### Screening crystals of space group Pmn2_1 for a target longitudinal speed of sound

We look for a crystal with a longitudinal speed of sound of 4.78 km/s, within 0.10 km/s, among 12 crystals of space group Pmn2_1. Each candidate is calculated separately with r2SCAN, using the unnamed plane-wave code. The table below gives the volume per atom of each candidate, taken from earlier calculations.

```
candidate  volume per atom (Å³)
FeAsI                      19.6
TiWN                       12.0
In2AsP                     27.1
Al2AsP                     21.7
Ge7Sn                      24.3
GaAlN2                     10.9
HfTiN                      13.8
Ga2AsP                     21.4
FeSbI                      22.3
FeTeS                      17.3
NbVO4                      12.2
OsTeSe                     20.9
```

Previous work on crystals of space group Pmn2_1 indicates that a larger volume per atom usually accompanies a lower longitudinal speed of sound. This relation helps decide which candidate to try next. For Ga2AsP, the first candidate, the result is 5.60 km/s. Since the last result is too high, Ge7Sn is chosen next for its larger volume per atom of 24.3 Å³. The calculation gives 4.83 km/s. This crystal is therefore the one that was looked for, and the search ends here.